Goal: find, among 12 crystals that contain fluorine, a crystal whose density is 8.4 g/cm³ within 0.2 g/cm³. Calculations use PBE in the unnamed code, one candidate at a time. Already available for every candidate is the mean atomic mass, listed here.

| candidate | mean atomic mass (u) |
|---|---|
| MnPdBrF2 (P4/mmm) | 56 |
| SiC2F (P6/mmm) | 18 |
| Ca2BF (P-3m1) | 27 |
| WF2 (CdI2 type) | 74 |
| Ta2F (P4/nmm) | 127 |
| Sn2F (P6/mmm) | 85 |
| Y3F2 (I4/mmm) | 61 |
| ZnF2 (fluorite) | 34 |
| CuF3 (Fmm2) | 30 |
| TlF (Fmmm) | 112 |
| InAgF2 (P-3m1) | 65 |
| Bi2F3 (R-3c) | 95 |

Earlier results for crystals that contain fluorine show that those with a higher mean atomic mass mostly have a higher density. This guides the choice among the candidates.

Starting with InAgF2, the result is 5.9 g/cm³. Since this falls short, a candidate with a higher mean atomic mass is chosen: Bi2F3 (95 u), which returns 7.8 g/cm³. The linear estimate from the last two results is a mean atomic mass of about 104 u. Of the crystals left, TlF, at 112 u, is nearest, and it gives 8.5 g/cm³. Close enough to 8.4 g/cm³. This crystal is the one, found after three runs.